The task is to find the biaxial strain in the (001) plane at which Cu2ZnSnS4 (I-4) has a minimum direct gap of 0.510 eV, to within 0.006 eV. I use r2SCAN in VASP for the runs. The available settings are 0, +1, +2 and +3 %. I cannot run the calculation at any other value.

Starting at +2 %, I get 0.418 eV. Too low so far. I need a second point to see the direction, and the run at +3 % gives 0.378 eV. The straight line through the last two results crosses the target at about -0.3 %. At the nearest setting, 0 %, I get 0.507 eV. With that, the target is met and no further runs are needed.

Below is the full list of runs described above, from first to last.

```json
[
  {"strain (%)": 2, "minimum direct gap (eV)": 0.418},
  {"strain (%)": 3, "minimum direct gap (eV)": 0.378},
  {"strain (%)": 0, "minimum direct gap (eV)": 0.507}
]
```